Here 12 crystals of space group Cm are screened for a band gap of 2.08 eV, with a tolerance of 0.07 eV, by calculating one candidate after the other with HSE06@PBE in GPAW 26.7.0. Before these calculations, all structures had been relaxed with PBE.

The mean atomic mass is already known for every candidate and is listed below.

| candidate | mean atomic mass (u) |
|---|---|
| Al6Ga2P7N | 33.3 |
| MgCdTe2 | 98.0 |
| ZnCdHgTe3 | 126.9 |
| Al6Sb3As2P | 59.0 |
| YAl2N3 | 30.8 |
| Pt2Sn2SeS7 | 77.6 |
| Al3Ga3As4P2 | 54.3 |
| YAl2InN4 | 39.2 |
| Ga4TeSe2S | 74.6 |
| Cs4Sb3P3 | 99.0 |
| Al4Sb3P | 63.0 |
| Cd6Te3Se2S | 103.9 |

Since earlier results for crystals of space group Cm show that a higher mean atomic mass mostly comes with a smaller band gap, that relation is used to decide which candidate to try. Al4Sb3P was calculated first and gives a band gap of 1.25 eV. The result is too low, so a crystal whose mean atomic mass is lower comes next. That is YAl2N3 (30.8 u), which gives 3.56 eV. The last two results, joined by a straight line, suggest a mean atomic mass of about 51.4 u. That makes Al3Ga3As4P2 the next choice, with 54.3 u, and it returns 2.09 eV. This is the crystal we were looking for, so the search stops here.